Calculations with TPSSh in VASP 6.6.1 are carried out at several settings of biaxial strain in the (0001) plane in order to determine where the band gap of SrHfO3 (R-3) reaches 5.69 eV, within 0.02 eV. The crystal structures used in these calculations had previously been relaxed with r2SCAN. Runs can be carried out at -1, 0, +1 and +2 % only.

An initial calculation at +1 % yields 5.60 eV.
This is too low. Since a single run does not show in which direction to move, a second run is made at −1 %, giving 5.79 eV.
A linear estimate based on the last two results places the target near +0.1 %. The run is made at the closest available setting, 0 %, and yields 5.70 eV.
As this lies within the tolerance, the search terminates here.